## A target elastic constant C44 among crystals of space group R3 that contain oxygen

One at a time, 12 crystals of space group R3 that contain oxygen are calculated with CHGNet 0.3.0 in the chgnet package until one has an elastic constant C44 of 40 GPa, within 2 GPa. Earlier calculations give the volume per atom of each candidate, as listed below.

```
candidate	volume per atom (Å³)
Ti2FeNiO6	10.6
WSi3Pb3O12	17.1
ScFe2BiO6	12.1
Sc2FeRuO6	11.4
MgTi2NiO6	10.4
InNi2PO6	10.0
VIr3O6	10.9
Mg2TaMoO6	11.6
Fe2RuBiO6	12.2
Ti3WPb3O12	18.4
ZrFe2PbO6	12.6
AgSn2SbO6	15.1
```

Earlier results suggest a rule for crystals of space group R3 that contain oxygen. Those with a larger volume per atom mostly show a lower elastic constant C44, and the next candidate is picked accordingly.

1. Starting with MgTi2NiO6, the result is 53 GPa.
2. Too high. The next candidate should have a larger volume per atom, so ZrFe2PbO6 (12.6 Å³) is tried. It gives 29 GPa.
3. Joining the last two points with a straight line gives a volume per atom near 11.6 Å³. Mg2TaMoO6, with 11.6 Å³, is nearest among the rest and gives 59 GPa.
4. A straight line through the two latest results meets the target at a volume per atom of about 12.2 Å³. Fe2RuBiO6 (12.2 Å³) is the nearest still untried, and it gives 30 GPa.
5. On a linear estimate the target needs a volume per atom of about 12.0 Å³. Among the remaining candidates, ScFe2BiO6 is closest at 12.1 Å³. Its result is 41 GPa.

The crystal matches the target of 40 GPa, so no further crystals need checking.